Problem: at which strain along [111] under uniaxial stress does the uniaxial stress of NaMg4Sc (F-43m) reach 1.66 GPa, within 0.20 GPa? We answer this with PBEsol calculations in VASP 6.6.1. Calculations are available only at the following settings: -2.4, -1.2, +1.2 and +2.4 %.

We begin at +1.2 % and obtain 0.84 GPa.
So far the result is too low. We know that more stretching needs more tensile stress. Following that, the next run uses +2.4 % and yields 1.64 GPa.
That value lies close enough to the target of 1.66 GPa, and the search stops after two runs.